We seek the biaxial strain in the (010) plane at which Sb2Se3 (Pnma) has a mean nearest-neighbour distance of 2.635 Å, to within 0.001 Å. The answer comes from HSE06+D3 calculations run in VASP 6.6.1. Runs can be carried out at -3, -2, -1 and 0 %, and at no other setting.

The first setting tried is 0 %. It gives 2.623 Å. The first run used an extreme setting, and its value was too low. Only settings on one side therefore remain. The next run uses -2 %. It gives 2.631 Å.

Drawing a straight line through the two latest points places the target near -3.0 %. The run is made at -3 %, the nearest available setting, and gives 2.635 Å. With this value the target is reached within the tolerance. The search is complete.